We want to find the biaxial strain in the (001) plane at which Sc5GaN6 (C2/m) has a mean nearest-neighbour distance of 2.2348 Å, to within 0.0020 Å, using r2SCAN calculations in VASP. Calculations are available only at the following settings: 0, +1, +2 and +3 %.

Starting at 0 %, the result is 2.2250 Å. With the result too low, we can rely on a simple physical fact: stretching a crystal usually moves its atoms apart. The setting that this suggests next is +1 %, and it gives 2.2359 Å. Since this agrees with 2.2348 Å within the tolerance, the search is complete after two runs. Interpolated between the runs, the setting for exactly 2.2348 Å is about +0.90 %.